Sought: a crystal among 9 crystals of three elements whose effective electron mass is 0.31 mₑ, within 0.01 mₑ. The effective electron mass is obtained with PBE in FLEUR, for one candidate at a time.

Earlier calculations provide the minimum direct gap of every candidate. The values are shown below.

```
candidate         minimum direct gap (eV)
Sr2SeO (R-3m)                       2.238
NaSnP (P6_3mc)                      1.003
BaIF (P4/nmm)                       4.059
Ga4As3P (Cm)                        0.458
Ba4TeSe3 (Pm-3m)                    1.895
KYS2 (R-3m)                         3.043
KLuS2 (R-3m)                        3.182
ZrHfO4 (P2_1/m)                     4.337
Y2Te2O (P-6m2)                      0.900
```

Among crystals of three elements, a larger minimum direct gap has mostly been found together with a larger effective electron mass in earlier results, and the selection was guided accordingly.

The first candidate is ZrHfO4, and its effective electron mass comes out as 0.89 mₑ. A crystal with a smaller minimum direct gap is required, as the last value is too high. NaSnP, whose minimum direct gap is 1.003 eV, yields 0.28 mₑ. A crystal with a larger minimum direct gap is required, as the last value is too low. Ba4TeSe3, whose minimum direct gap is 1.895 eV, yields 0.41 mₑ. Outcome of the search: no match found. The interval from 1.003 eV to 1.895 eV in minimum direct gap was pointed to by the data and by the selection rule, and no untried candidate is located there. The closest value, 0.28 mₑ, belongs to NaSnP.